Adjusting the biaxial strain in its plane to set the mean nearest-neighbour distance of Sn3Se5S (single layer)

For Sn3Se5S (single layer), the question is which biaxial strain in its plane brings the mean nearest-neighbour distance to 2.681 Å, within 0.002 Å. Runs with PBEsol in GPAW settle it. Only a discrete set of settings can be examined here, namely 0, +1, +2 and +3 %.

At 0 %, the starting point, the result is 2.651 Å. The value so far is too low. Since stretching a crystal usually moves its atoms apart, the next setting lies on the side that corrects this, and it is +1 %. It gives 2.660 Å.

Drawing a straight line through the last two results, we expect the target at about +3.3 %. The closest setting we can use is +3 %. It gives 2.681 Å. The result meets the target of 2.681 Å within the tolerance, which ends the search after three runs.